# Selecting from crystals of space group P4/mmm that contain germanium a crystal with a chosen maximum zone-centre phonon frequency without LO shift

We now seek, among 14 crystals of space group P4/mmm that contain germanium, a crystal with a maximum zone-centre phonon frequency without LO shift of 402.10 cm⁻¹, allowing 10.00 cm⁻¹. The maximum zone-centre phonon frequency without LO shift is obtained with PBEsol in VASP 6.6.1 for one candidate after another. The following table gives, for each candidate, the bulk modulus obtained in earlier calculations.

| candidate | bulk modulus (GPa) |
|---|---|
| Cd7Ge | 61.52 |
| HfGeN2 | 204.79 |
| HfTaGe2 | 145.72 |
| ZrHfGe2 | 123.05 |
| LuIn2Ge | 72.38 |
| ZrGeN2 | 198.60 |
| WMoSi2Ge2 | 205.34 |
| TaWSi2Ge2 | 195.06 |
| CsGeBrCl2 | 29.34 |
| TaWGe4 | 178.53 |
| PdGeO2 | 144.20 |
| Ru2SiGe | 255.47 |
| CsGeI2Br | 23.03 |
| Ge4TeSe2S | 63.62 |

Earlier results for crystals of space group P4/mmm that contain germanium show that those with a higher bulk modulus mostly have a higher maximum zone-centre phonon frequency without LO shift. This guides the choice of the next candidate. The first candidate is ZrGeN2, whose maximum zone-centre phonon frequency without LO shift comes out as 456.47 cm⁻¹. To bring the value down, we move to a lower bulk modulus and take TaWGe4, at 178.53 GPa. The calculation gives 255.26 cm⁻¹. Joining the last two results by a straight line, we expect the target at a bulk modulus of about 193.18 GPa. Among those left, TaWSi2Ge2 (195.06 GPa) is nearest and gives 404.77 cm⁻¹. This crystal satisfies the search, which ends here after three runs.